For Si3Ge3N8 (P-6), the aim is a band gap of 3.5 eV, within 0.1 eV. The biaxial strain in the (0001) plane is varied, and each setting is calculated with PBE in SIESTA. All calculations start from structures that had been relaxed with PBEsol. Runs can be carried out at -1.5, 0, +1.5 and +3 %, and at no other setting.

Starting at 0 %, the calculation returns 3.3 eV. The value so far falls short of the target. To find the direction, a second run is made at +1.5 %, which gives 3.0 eV.

A linear estimate based on the two most recent runs gives about -1.0 %. The nearest setting available is -1.5 %, and the result there is 3.5 eV. This lies within the tolerance of the target, and the search ends.

All runs discussed so far are collected in the following table, in the order of their execution.

<table>
<tr><th>strain (%)</th><th>band gap (eV)</th></tr>
<tr><td>0</td><td>3.3</td></tr>
<tr><td>1.5</td><td>3.0</td></tr>
<tr><td>-1.5</td><td>3.5</td></tr>
</table>